The question is at which share of Si replaced by Sn the maximum zone-centre vibration frequency of Si5GeN8 (Pm) reaches 807 cm⁻¹, within 10 cm⁻¹. Calculations with MACE-MPA-0 in MACE provide the answer. Only the settings 20, 60, 80 and 100 % can be examined, as the runs are restricted to these values.

The first calculation, at 20 %, gives 977 cm⁻¹. With the first run placed at one end of the range of settings and its result too high, the remaining candidates all lay on one side, and the following run, at 80 %, gave 811 cm⁻¹. This lies within the tolerance, and the search ended there.